Using PET-OMAD-S in UPET, I search for the biaxial strain in the (001) plane that gives Sr2AsH (P4/mmm) a volume per atom of 24.6 Å³, with a tolerance of 0.1 Å³. Only the following settings can be used for a run: -3, -2, -1 and 0 %.

Starting at 0 %, I get 25.5 Å³. So far the result has been too high. Stretching a crystal usually gives it more volume, which is why I chose −1 % for the next run. The result was 25.0 Å³. The straight line through the last two results crosses the target at about −1.8 %. At the nearest setting, −2 %, I get 24.6 Å³. With that, the target is met and no further runs are needed.

For reference, here are all the runs from this workflow in the order in which they were carried out.

| strain (%) | volume per atom (Å³) |
|---|---|
| 0 | 25.5 |
| −1 | 25.0 |
| −2 | 24.6 |